Which pressure brings the lattice parameter c of TlPbI2Br (Pmmm) to 8.383 Å, within 0.006 Å, can be answered with r2SCAN calculations in GPAW, and that is what was done here. We can run the calculation at 0, 0.5, 1, 1.5 and 2 GPa and at no other setting.

A first calculation at 1 GPa comes out at 8.413 Å. Because pressure usually shortens the lattice parameters, a result that is too high points toward 1.5 GPa. Running that setting gives 8.386 Å. That is within the tolerance of the target, so the search stops here.